At which biaxial strain in the (10-10) plane does the volume per atom of Zr3Hf2C5 (R-3m) come to 12.750 Å³, within 0.020 Å³? We determine this with PBE in VASP 6.6.1. Only the settings -1, -0.5, 0, +0.5 and +1 % are open to calculation.

At 0 %, the first run yields 12.856 Å³. The current result is too high. It is known that stretching a crystal usually gives it more volume. The search accordingly steps to -0.5 %, where the value becomes 12.761 Å³. The value falls within the tolerance, and the search concludes here.